### Which of the crystals of two elements has the wanted Debye temperature

The target was a Debye temperature of 288 K, within 10 K. The candidates were 10 crystals of two elements. I calculated one at a time, with PBEsol in Quantum ESPRESSO 7.5. Here are the candidates with their known mean atomic masses:

```
candidate     structure  mean atomic mass (u)
LaSn3        Cu3Au type                   124
PbO            P4_2/mmc                   112
RuB2               Fddd                    41
ScOs2          P6_3/mmc                   142
MgSe          rock salt                    52
CaPd          CsCl type                    73
In2Ge      antifluorite                   101
PdPt             P4/mmm                   151
CuAu7             Fm-3m                   180
Na2S       antifluorite                    26
```

Earlier results for crystals of two elements show that those with a higher mean atomic mass mostly have a lower Debye temperature. I used that to pick the next candidate. Na2S came first, with a result of 363 K. The result was above the target. So I went to a higher mean atomic mass and chose RuB2 (41 u). That gave 806 K. The rule of thumb failed for RuB2. Its result moved away from the target, so mean atomic mass doesn't decide everything. The search went on. Since the value exceeds the target, the next candidate should have a higher mean atomic mass. The choice falls on CuAu7 (180 u), which gives 166 K. A straight line through the two latest results hits the target at a mean atomic mass of about 154 u. The best match left is PdPt, at 151 u, and it gave 281 K. This one fits, so I stopped here.